# Setting the density of ZrSi2 (Fddd) by varying the biaxial strain in the (001) plane

We determine the biaxial strain in the (001) plane at which ZrSi2 (Fddd) has a density of 5.227 g/cm³. The tolerance is 0.030 g/cm³. Calculations use PET-OMAD-S as implemented in UPET 0.3.1. Calculations are available only at -3, -1.5, 0, +1.5 and +3 %.

The initial setting is 0 %. It yields 5.023 g/cm³. The current result is too low. It is known that stretching a crystal usually lowers its density. This points to -3 %, which yields 5.275 g/cm³. The results at -3 % and 0 % bracket the target. The next run uses -1.5 %, between the two. This yields 5.147 g/cm³. The closest result, 5.275 g/cm³, comes from -3 %. It still lies outside the tolerance. The target of 5.227 g/cm³ lies between the results of the neighbouring settings -3 % and -1.5 %. A linear interpolation between them gives about -2.4 %. No setting therefore satisfies the target.